A band gap of 0.969 eV, within 0.100 eV, is the target for a search among 8 crystals of space group P-4m2. The calculations use r2SCAN+D3(BJ)-ATM in the unnamed code, one candidate after another. Relaxation of the crystal structures was done first, with PBE.

The table lists the known mean atomic mass of every candidate.

| candidate | mean atomic mass (u) |
|---|---|
| In2SbAs | 107 |
| HfTi3O8 | 38 |
| ZrHfTi2O8 | 41 |
| B2SbAs | 55 |
| ZnCdO2 | 52 |
| MgZnO2 | 30 |
| Zr3HfO8 | 48 |
| Al2SbAs | 63 |

Among crystals of space group P-4m2, a higher mean atomic mass has mostly gone with a smaller band gap in earlier results, and the search uses this as a guide.

First comes Zr3HfO8. Its band gap is 4.659 eV. To lower the result, a crystal with a higher mean atomic mass is taken: In2SbAs (107 u). Its result is 0.000 eV. The value is too low. With a lower mean atomic mass of 55 u, B2SbAs is next and gives 0.967 eV. This is the crystal that was looked for, and the search stops here.